# Adjusting the biaxial strain in its plane to obtain a target maximum zone-centre phonon frequency without LO shift for BiSbTe3 (single layer)

The aim was to find the biaxial strain in its plane at which the maximum zone-centre phonon frequency without LO shift of BiSbTe3 (single layer) reached 175.92 cm⁻¹ within 1.00 cm⁻¹. This was determined from PBEsol calculations in GPAW 26.7.0. The grid of settings comprised -3, -1.5, 0, +1.5 and +3 % only.

Starting at 0 %, we obtained 170.37 cm⁻¹. A second run was needed to determine the direction, because the value was too low. At +1.5 % it gave 163.89 cm⁻¹. According to a linear estimate based on the last two runs, the target lay at about -1.3 %. The next run was therefore made at -1.5 %, giving 176.59 cm⁻¹. This lay close enough to the target of 175.92 cm⁻¹, and the search stopped after three runs.

The following table summarizes every run carried out for this section, in chronological order.

```
strain (%)  max. phonon at Γ, no LO shift (cm⁻¹)
0                                         170.37
1.5                                       163.89
-1.5                                      176.59
```